Tuning the mean nearest-neighbour distance of LaMoP3 (Ama2) by pressure

For LaMoP3 (Ama2), we look for the pressure that gives a mean nearest-neighbour distance of 2.4461 Å within 0.0007 Å. The mean nearest-neighbour distance is calculated with PBEsol, using GPAW 26.7.0. Only the following settings can be used in a run: 0, 1, 2 and 4 GPa.

At 4 GPa, the first run gives 2.5245 Å. The result of the first run, made at the edge of the range of settings, was above the target. This leaves settings on one side only. Of these, 1 GPa is run next, with the result 2.4447 Å. Between 1 GPa and 4 GPa the result passes the target. The run at 2 GPa, inside this range, gives 2.4483 Å. The target of 2.4461 Å lies between the results of 1 GPa and 2 GPa. These two settings are neighbours, so there is nothing left to try between them, and neither result is within the tolerance. The closer result belongs to 1 GPa, at 2.4447 Å. By linear interpolation, the target would be reached at about 1.4 GPa.